The biaxial strain in the (0001) plane that brings the strain normal to the plane of Nb5MoC3N3 (P3m1) to 0.383 % ± 0.080 % is sought, using r2SCAN in VASP. Calculations can be set up at -1.5, -0.75, +0.75 and +1.5 % and at no other settings.

Starting at -1.5 % gives 0.817 %. The value is too high. Since a crystal that is stretched in a plane usually gets thinner across it, the next run uses -0.75 %, which gives 0.403 %. This is close enough to 0.383 %. The search is complete.